To find out which biaxial strain in the (010) plane gives Cu12SiGeSn2 (Fmm2) a volume per atom of 13.463 Å³, within 0.007 Å³, we carry out a series of PBE calculations in GPAW 26.7.0. Calculations are available only at the following settings: -3, -2, -1 and 0 %.

The search opens with a run at 0 %, which gives 13.654 Å³. With the result too high, we can rely on a simple physical fact: stretching a crystal usually gives it more volume. The setting that this suggests next is -1 %, and it gives 13.554 Å³. Drawing a straight line through the two most recent results, the target lies at roughly -1.9 %. At the nearest setting, -2 %, the result is 13.485 Å³. That moved in the right direction without reaching the target. A run further on, at -3 %, gives 13.448 Å³. Neither -3 % nor -2 % gives a result within the tolerance, although the target of 13.463 Å³ lies between their results. Since they are neighbouring settings, there is nothing left to try. We report -3 % as the closest, with 13.448 Å³, and note that a straight line between the two results reaches the target near -2.6 %.